Which of the 12 sheets that contain selenium reaches an electron affinity of 5.6 eV, within 0.1 eV? The candidates are calculated in turn with PBE, using VASP. Before the present calculations, all structures were relaxed with PBE+D3(BJ).

The following table gives the band gap of the candidates, as obtained in earlier calculations.

| candidate | form | band gap (eV) |
|---|---|---|
| ZrHfSe4 | single layer | 0.4 |
| PtSnSe4 | 2 layers | 1.0 |
| Sn3Se2S4 | single layer | 1.0 |
| TiPtSnSe6 | single layer | 0.5 |
| ZrSeS | 4 layers | 0.1 |
| Bi2Se3 | 3 layers | 0.4 |
| GaInSe2 | 4 layers | 0.9 |
| As2Se3 | single layer | 0.8 |
| In2SeS | 2 layers | 1.3 |
| TiSe2 | turned 180°, Se over Se | 0.3 |
| Ga3Se2S | single layer | 2.2 |
| BiSbTe2Se | 2 layers | 0.4 |

Since earlier results for sheets that contain selenium show that a larger band gap mostly comes with a smaller electron affinity, the candidates are chosen with this in mind.

For In2SeS, taken first, the result is 4.5 eV.

The result falls short of the target. The next candidate therefore has a smaller band gap: TiSe2 (0.3 eV), which gives 5.6 eV.

Since this is within the tolerance, this crystal is the one that was looked for.